For AlN (wurtzite), the strain along [0001] under uniaxial stress is sought at which the volume per atom equals 10.751 Å³ to within 0.010 Å³. The calculations use PET-OMat-S in UPET. The runs are restricted to the settings -1.6, -0.8, 0, +0.8 and +1.6 %. Intermediate values cannot be computed.

The search begins at 0 %, with a result of 10.632 Å³. It is known that stretching a crystal usually gives it more volume. With the current value too low, this points to +1.6 % as the next setting, which gives 10.745 Å³. Since this is within the tolerance, the search is closed, having taken two runs in total.